Finding the biaxial strain in the (010) plane at which MgSiO3 (P2_1/c) reaches a set strain normal to the plane

Goal: the biaxial strain in the (010) plane at which the strain normal to the plane of MgSiO3 (P2_1/c) reaches 1.1 %, within 0.1 %. Calculations use rigid-ion Morse in LAMMPS. The available settings are -1.6, -0.8, +0.8 and +1.6 %. No others can be run.

The first run is at +0.8 %. It gives -0.5 %. The value so far is too low. It is known that a crystal that is stretched in a plane usually gets thinner across it. So the next setting is -0.8 %. It gives 0.6 %. By a straight line through the last two results, the target lies near -1.53 %. -1.6 % is the closest setting available. It yields 1.2 %. This is within the tolerance. The search ends here.

All runs are listed below in the order they were made.

| strain (%) | normal strain (%) |
|---|---|
| 0.8 | -0.5 |
| -0.8 | 0.6 |
| -1.6 | 1.2 |